Calculations with MACE-MPA-0, performed in MACE, are used to determine the share of Pd replaced by Ni at which the lattice parameter b of Pd2B (Pnnm) equals 3.9917 Å to within 0.0300 Å. Calculations are available only at the following settings: 0, 12.5, 62.5 and 75 %.

At 75 %, the initial calculation yields 3.9023 Å.

The first run lay at the limit of the available settings, and its value is too low. Of the settings left, 62.5 % is taken next. The result is 3.9795 Å.

This is within the tolerance around the target, and no further runs are needed. The search required two runs in total.